Effective electron mass screening across crystals with the half-Heusler structure

Target: effective electron mass equal to 0.22 mₑ within 0.05 mₑ, among 8 crystals with the half-Heusler structure. Method PBEsol, code Elk 10.4.9, one candidate per run. The minimum direct gap of each candidate is known from earlier calculations:

| candidate | minimum direct gap (eV) |
|---|---|
| TiOsTe | 0.61 |
| TiRuTe | 1.36 |
| HfCoBi | 1.45 |
| LiMgAs | 1.63 |
| TiNiSi | 1.29 |
| ZrPtGe | 1.87 |
| TiCoBi | 1.64 |
| TiFeTe | 1.50 |

Among crystals with the half-Heusler structure, a larger minimum direct gap has mostly gone with a larger effective electron mass in earlier results, so the search uses that.

1. TiFeTe first: 0.68 mₑ.
2. Too high. Moving to a smaller minimum direct gap, I ran TiNiSi (minimum direct gap 1.29 eV) and got 0.87 mₑ.
3. The result for TiNiSi moved away from the target, against the rule of thumb, so minimum direct gap is not the only factor. Since the value is too high, a smaller minimum direct gap is needed. TiOsTe, with 0.61 eV, gives 0.19 mₑ.

This crystal meets the target within the tolerance. Total: three runs.